Calculations with PBE in FLEUR MaX-R8.1 are used to identify the biaxial strain in its plane that brings the minimum direct gap of BiSbTe2Se (single layer) to 0.98 eV, within 0.01 eV. Calculations can be performed only at the following settings: 0, +1, +2 and +4 %.

An initial calculation at 0 % yields 1.06 eV.

Because the initial run employed an extreme setting and its result exceeded the target, the search can continue in one direction only. The setting +1 % is taken next and yields 1.02 eV.

Drawing a straight line through the two most recent runs gives an estimate of about +2.0 %. Of the available settings, +2 % lies nearest, and the run there gives 0.98 eV.

This value lies within the tolerance, and the search concludes.